Among 13 bismuth-doped crystals, which one has a substitution energy of 1.1 eV, within 0.2 eV? We calculate the substitution energy one candidate at a time with PBE in Quantum ESPRESSO 7.5. Here is the distance to the site's neighbours for each candidate, taken from earlier calculations:

| candidate | crystal structure | defect | mean distance to neighbours (Å) |
|---|---|---|---|
| In2Pt | antifluorite | Bi-doped, cell of 24 atoms | 2.86 |
| Ti3Sb | Pm-3n | Bi-doped, cell of 32 atoms | 2.98 |
| SrZrO3 | Imma | Bi-doped, cell of 30 atoms | 2.23 |
| Cd4Hg2Se5S | P3m1 | Bi-doped, cell of 36 atoms | 2.89 |
| Ag4SeS | Amm2 | Bi-doped, cell of 24 atoms | 2.93 |
| MgAgSb | P4/nmm | Bi-doped, cell of 24 atoms | 3.12 |
| Si5Ge | P-3m1 | Bi-doped, cell of 36 atoms | 2.66 |
| CoNi2S4 | I4_1/amd | Bi-doped, cell of 28 atoms | 2.60 |
| TiSnS4 | Imma | Bi-doped, cell of 36 atoms | 2.78 |
| MoS2 | – | Bi-doped, sheet, cell of 36 atoms | 2.70 |
| MgHfAl2O6 | Imm2 | Bi-doped, cell of 40 atoms | 2.48 |
| Si3Ge3N8 | R-3m | Bi-doped, cell of 28 atoms | 2.12 |
| SrSnO3 | cubic perovskite | Bi-doped, cell of 40 atoms | 2.13 |

What guides the choice is a trend in earlier results for bismuth-doped crystals: where the distance to the site's neighbours is larger, the substitution energy is mostly lower.

The first candidate is Bi-doped SrSnO3, with a substitution energy of 2.9 eV. The value lies above the target. A crystal with a larger distance to the site's neighbours should help, so Bi-doped MgHfAl2O6 (2.48 Å) is next, giving 5.8 eV. Contrary to the rule of thumb, Bi-doped MgHfAl2O6 ends up further from the target. Clearly more than the distance to the site's neighbours matters, but the search continues. We're above the target, so we pick Bi-doped MgAgSb, whose distance to the site's neighbours of 3.12 Å is larger. That gives 0.2 eV. The linear estimate from the last two results is a distance to the site's neighbours of about 3.02 Å. Of those left, Bi-doped Ti3Sb is nearest, with 2.98 Å, and it comes out at 1.0 eV. That matches the target of 1.1 eV, so this is the crystal the search was after.